Here we search for the pressure that gives PdPtTe2 (P-3m1) a change in volume per atom of -2.9 %, with a tolerance of 0.1 %, by running PBEsol calculations in ABINIT 10.8.3. Runs are available at 1, 2, 3 and 4 GPa and at no other settings.

The first run, at 3 GPa, gives -2.3 %. The value is above the target, but a single run does not show the direction. A second run at 4 GPa gives -3.0 %. This lies within the tolerance, so we are done. For the exact value of -2.9 %, interpolation between the runs suggests about 3.86 GPa.